Calculations with optB88-vdW, carried out in SIESTA 5.4.2 for one candidate after another, are used to find which of 9 crystals that contain lead has a volume per atom of 42.7 Å³ within 0.7 Å³.

As a guide, the known mean atomic mass of each candidate is collected in the table that follows.

```
candidate   structure  mean atomic mass (u)
Si4Ge2PbC3        R3m                  50.1
SnPbCl6          P312                  67.3
Mg4SiPbO8       F-43m                  32.9
SrZr2PbO6      P4/mmm                  57.3
CaRu2PbO6       I-42m                  54.5
SnPbCl4          R-3m                  78.0
SnPb3I8          P3m1                 146.3
PbICl            Pnma                 123.2
SiPbCl6          P312                  56.0
```

Among crystals that contain lead, a higher mean atomic mass has mostly gone together with a larger volume per atom in earlier results, and the search makes use of this.

For SnPbCl4, the first candidate, the calculation gives 28.6 Å³. This is too low, so a crystal with a higher mean atomic mass comes next: PbICl, with 123.2 u. It gives 30.4 Å³. Since the value falls short of the target, the search moves to SnPb3I8, whose mean atomic mass of 146.3 u is higher. Its result is 42.6 Å³. This crystal is the one sought, and the search ends after three runs.